We seek the strain along [010] under uniaxial stress at which the mean nearest-neighbour distance of Sc2GeTe3Se (Imm2) equals 2.7278 Å to within 0.0003 Å. The calculations use LDA as implemented in GPAW. Runs are limited to -3, -1.5, 0, +1.5 and +3 %, and no intermediate settings are available.

The first run, at -3 %, gives 2.6931 Å.

So far the value is too low. It is known that stretching a crystal usually moves its atoms apart. The search therefore moves to 0 %, which gives 2.7278 Å. This lies within the tolerance, and the search is complete after two runs in total.